The aim is to find the pressure at which KPb2PCl2 (P-6m2) has a lattice parameter c of 11.2645 Å to within 0.0200 Å. Each run is a PBEsol calculation in VASP. Runs are restricted to 0, 2, 4, 6 and 8 GPa, with no intermediate settings possible.

We start at 0 GPa and obtain 11.5602 Å. Because pressure usually shortens the lattice parameters, a value that is too high points to 2 GPa as the next setting. That run gives 11.4242 Å.

The last two runs, joined by a straight line, point to about 4.3 GPa. At 4 GPa, the nearest setting available, the result is 11.3292 Å. By a linear estimate, the target lies at about 5.4 GPa. The next run uses 6 GPa, the nearest available, and gives 11.2636 Å. That matches the target of 11.2645 Å within the tolerance, and the search stops here.